# Dependence of the lattice parameter a of InP (zinc blende) on pressure

For InP (zinc blende), the pressure that gives a lattice parameter a of 5.869 Å within 0.007 Å is determined with GFN1-xTB, using tblite. Runs are possible only at the following settings: 0, 2, 4 and 6 GPa.

A value of 5.920 Å results from the initial run at 2 GPa. The value obtained so far is too high. Since pressure usually shortens the lattice parameters, 4 GPa was run next, and 5.873 Å was obtained. The target of 5.869 Å is thereby met within the tolerance. No further runs are needed.